Screening crystals that contain titanium by transverse speed of sound

I wanted to find, among 10 crystals that contain titanium, one with a transverse speed of sound of 3.41 km/s give or take 0.10 km/s. Each candidate was calculated in turn with PET-OMat-S in UPET. I collected the volume per atom of the candidates from earlier calculations in this table:

| candidate | volume per atom (Å³) |
|---|---|
| TiCrN2 (P4/mmm) | 9.2 |
| TiMo3 (Cmmm) | 15.9 |
| TiWSi2Ge2 (Amm2) | 14.8 |
| TiTaAl2Co4 (P4/mmm) | 12.7 |
| TiV3Al2C2 (P3m1) | 12.5 |
| TiCo3Rh3Mo (P4mm) | 12.9 |
| TiPdPt2Si4 (Pm) | 15.4 |
| TiGa2Ag (Heusler) | 16.8 |
| TiVC2 (P4/mmm) | 9.6 |
| TiWN (Pmn2_1) | 12.2 |

Among crystals that contain titanium, a larger volume per atom has mostly gone with a lower transverse speed of sound in earlier results. I relied on that when picking candidates. For TiCrN2, my first candidate, the transverse speed of sound is 4.81 km/s. Since the value is too high, the next choice is TiWN, whose volume per atom is larger at 12.2 Å³. The result is 3.37 km/s. So this is the crystal I was looking for.